Target: an effective hole mass of 0.88 mₑ, within 0.03 mₑ, among 11 crystals that contain lead. Candidates are calculated sequentially with revTPSS in VASP 6.6.1. Before these calculations, all structures had been relaxed with PBEsol. Values of band gap from earlier calculations are available for all candidates:

| candidate | structure | band gap (eV) |
|---|---|---|
| CaSnPbCl6 | P312 | 3.06 |
| PbTiO3 | P4mm | 1.71 |
| CuPb2BrO2 | R-3m | 1.66 |
| Ca3PbO4 | C2/m | 2.54 |
| ZrSnPb2O6 | P4mm | 2.37 |
| MgPb2SeS2 | P3m1 | 0.97 |
| PbTiO3 | cubic perovskite | 1.61 |
| Zn2Pb3Se2S3 | R3m | 0.82 |
| Pb5Te2Se2S | R3m | 0.43 |
| HgPb3Te3Se | R3m | 0.66 |
| ZrHfPb2O6 | P4mm | 2.18 |

Among crystals that contain lead, a larger band gap has mostly gone with a larger effective hole mass in earlier results. The search uses this to decide which candidate to try. We begin with MgPb2SeS2, which gives 0.69 mₑ. The last result is short of the target, so the search moves to PbTiO3 (cubic perovskite), which has a larger band gap (1.61 eV). It returns 0.41 mₑ. Unexpectedly, PbTiO3 (cubic perovskite) moves the result away from the target, indicating that more than the band gap is at work. Further candidates are therefore calculated. Since the value is too low, ZrHfPb2O6 is tried next because of its larger band gap of 2.18 eV. Its result is 0.55 mₑ. The result lies below the target. We therefore move to a larger band gap and try ZrSnPb2O6 (2.37 eV), which gives 0.65 mₑ. A straight line through the last two results puts the target at a band gap of about 2.81 eV. Of the remaining candidates, CaSnPbCl6 comes closest (3.06 eV), and it gives 0.87 mₑ. With this result inside the tolerance, the crystal sought has been found.